# Search for a target elastic constant C11 among crystals that contain lead

Which of 10 crystals that contain lead has an elastic constant C11 of 72 GPa, to within 8 GPa? The elastic constant C11 is obtained candidate by candidate from PBE calculations in VASP. The formation energy of every candidate is known from earlier calculations and is given in the following table.

```
candidate	structure	formation energy (eV/atom)
LaAl2Pb2	P-3m1	-0.12
SnPb2SeS2	P3m1	-0.50
BaSn2PbO6	P4/mmm	-1.76
ZrSnPb2O6	P4/mmm	-1.92
Ge2PbS3	P-3m1	-0.29
ZrTiPb2O6	P4/mmm	-2.37
RuPbO3	cubic perovskite	-0.93
NbAlPb2O6	P4/mmm	-2.15
PbAs2O6	P-31m	-1.28
Ba2TiPbO6	P4mm	-2.38
```

For crystals that contain lead, previous results show a lower elastic constant C11 in most cases where the formation energy is higher. This relation directs the search.

The search begins with RuPbO3, whose elastic constant C11 comes out as 247 GPa. As the result exceeds the target, the next candidate has a higher formation energy. This is Ge2PbS3, at -0.29 eV/atom, which gives 107 GPa. A linear estimate from the last two results puts the target near a formation energy of -0.13 eV/atom. The nearest remaining candidate is LaAl2Pb2, at -0.12 eV/atom, which yields 76 GPa. The result matches the target of 72 GPa within the tolerance, so this is the crystal that was looked for.